Calculations with PBE in the unnamed code determine the biaxial strain in the (11-20) plane that brings the mean nearest-neighbour distance of InTlP2 (R3m) to 2.5726 Å within 0.0030 Å. The available settings are limited to -2, -1, 0, +1 and +2 %.

The first run, at +2 %, gives 2.6206 Å. The result is too high, and stretching a crystal usually moves its atoms apart. The search therefore continues with +1 %, giving 2.6096 Å. By a straight line through the last two runs, the target lies at about -2.4 %. Run at -2 %, the nearest available: 2.5672 Å. Since the target falls between the runs at -2 % and +1 %, 0 % is next. It gives 2.5980 Å. The runs at -2 % and 0 % bracket the target. Next, -1 % between them, giving 2.5822 Å. Between -2 % and -1 % the result passes 2.5726 Å, but neither setting is close enough. Best available: -2 %, 2.5672 Å. Estimated crossing by linear interpolation: about -1.6 %.